### Finding the biaxial strain in the (010) plane that gives Si3Ge2SnN8 (Pm) a chosen band gap

At which biaxial strain in the (010) plane does the band gap of Si3Ge2SnN8 (Pm) reach 3.24 eV, within 0.03 eV? HSE06@PBE calculations in GPAW answer this. The calculations start from structures already relaxed with PBE. Runs are possible at -2.4, -1.2, 0, +1.2 and +2.4 %, and at no other setting.

The search begins at 0 %, which gives 3.72 eV. Since the value is too high and the direction unknown, we add a run at +1.2 %. It returns 3.51 eV. The linear estimate from the last two runs points to about +2.7 %. We run at +2.4 %, the closest available setting, and obtain 3.24 eV. That is close enough to the target 3.24 eV, and the search ends. It takes three runs in total.